Searching crystals that contain lead for a chosen maximum zone-centre phonon frequency without LO shift

Which of 14 crystals that contain lead has a maximum zone-centre phonon frequency without LO shift of 366 cm⁻¹, within 20 cm⁻¹? We calculate the maximum zone-centre phonon frequency without LO shift with SevenNet-0 in SevenNet, one candidate at a time. The table below collects the bulk modulus of the candidates, taken from earlier calculations.

| candidate | structure | bulk modulus (GPa) |
|---|---|---|
| La2ZrPbO6 | R-3 | 89.47 |
| Zn2PbTe2Se | Cm | 26.53 |
| TaAlPb2O6 | Fm-3m | 175.07 |
| Nb2PbS | Imm2 | 138.23 |
| SnPb2SeS2 | Cm | 41.83 |
| BaHf2PbO6 | Amm2 | 144.26 |
| Ti3SnPb2O9 | P-3m1 | 171.16 |
| Ti3Pb2S2 | R-3m | 69.51 |
| BaPbSeS | R3m | 40.34 |
| BaGe2PbO6 | P4/mmm | 147.41 |
| Zr2SnPbO6 | P4/mmm | 161.04 |
| BaHf2PbO6 | Pmm2 | 146.18 |
| HfZn2PbO6 | R3 | 140.75 |
| CaSn2PbO6 | P4/mmm | 152.12 |

The choice of candidate is guided by earlier results for crystals that contain lead, in which a higher bulk modulus mostly came with a higher maximum zone-centre phonon frequency without LO shift.

The search starts with Zn2PbTe2Se, which gives 176 cm⁻¹. That is too low. Moving to a higher bulk modulus, we take Ti3Pb2S2, whose bulk modulus is 69.51 GPa. Its result is 372 cm⁻¹. With a result this close to 366 cm⁻¹, this crystal is the answer, found after two runs.